Calculations with PET-MAD-S 1.6 in UPET are made for one candidate at a time, to find which of 17 elemental crystals has an elastic constant C33 of 90 GPa within 10 GPa. Values of the volume per atom, obtained in earlier calculations, are given for each candidate in the following table.

```
candidate      volume per atom (Å³)
S (P3_121)                   27.612
Ag (P6_3/mmc)                17.461
Pd (hcp)                     15.026
Si (R-3)                     18.190
Si (P6_3/mmc)                20.194
Li (hcp)                     21.133
Ag (hcp)                     17.470
Mg (hcp)                     22.767
Ti (P6/mmm)                  17.124
Na (hcp)                     37.817
Pb (hcp)                     31.307
Ta (P6/mmm)                  18.239
Al (P6_3/mmc)                15.986
Lu (hcp)                     28.119
In (I4/mmm)                  26.015
Fe (hcp)                      9.836
Ti (hcp)                     17.446
```

The choice is guided by earlier results for elemental crystals, in which those with a larger volume per atom mostly have a lower elastic constant C33.

1. The search starts with Si (P6_3/mmc), giving 197 GPa.
2. As the value is too high, S is calculated next, its volume per atom being larger at 27.612 Å³. The result is 95 GPa.

The target is met by this crystal, so no further candidates are examined.